Sought: the pressure at which the band gap of NaLiSn4Cl10 (I422) reaches 3.03 eV, within 0.01 eV. This is answered by calculations with r2SCAN in VASP. Runs are restricted to the settings 0, 2, 4 and 6 GPa.

A first run at 6 GPa gives 2.97 eV.

The result from the first run, made at one end of the settings, is too low. The search is thus confined to one side, and 4 GPa follows. The value obtained is 3.03 eV.

This is close enough to the target. The search was completed in two runs.